A crystal with a prescribed maximum zone-centre phonon frequency without LO shift from among crystals that contain platinum

Among 14 crystals that contain platinum, I looked for one with a maximum zone-centre phonon frequency without LO shift of 264 cm⁻¹ within 20 cm⁻¹, calculating the maximum zone-centre phonon frequency without LO shift with MACE-MPA-0 in MACE for one candidate at a time. The following table lists the mean atomic mass, already known for every candidate.

```
candidate    structure  mean atomic mass (u)
MnFePt6         P4/mmm                160.16
Al3NiPtIr         P4mm                 87.82
TiHgPt2        Heusler                159.65
MnFePd9Pt         P3m1                105.30
Nb2NiPtSi2      P2_1/m                 82.63
Ga2Cd3Pt3         Pmm2                132.74
Ni3PtGe4            R3                 82.71
Al2CoPt2          Imm2                100.61
MgCoPt2O4         P2/m                 67.17
CoPt3Ge4            Pm                116.84
Co6PtRuC2       P4/mmm                 67.38
Ta2Co3PtRu2       C2/m                116.99
NiPd3Pt4Si8         Pm                 86.43
MnFe2PtB4           Pm                 50.62
```

The choice of candidates was guided by earlier results for crystals that contain platinum, in which a higher mean atomic mass was mostly accompanied by a lower maximum zone-centre phonon frequency without LO shift. I started the search with Nb2NiPtSi2, whose maximum zone-centre phonon frequency without LO shift came out as 367 cm⁻¹. The result lies above the target, which calls for a higher mean atomic mass. I took Al2CoPt2, at 100.61 u, and its calculation gave 364 cm⁻¹. This is too high, so I turned to a crystal with a higher mean atomic mass: CoPt3Ge4, whose mean atomic mass is 116.84 u. It gave 248 cm⁻¹. The crystal thus meets the criterion, and the search was complete after three runs.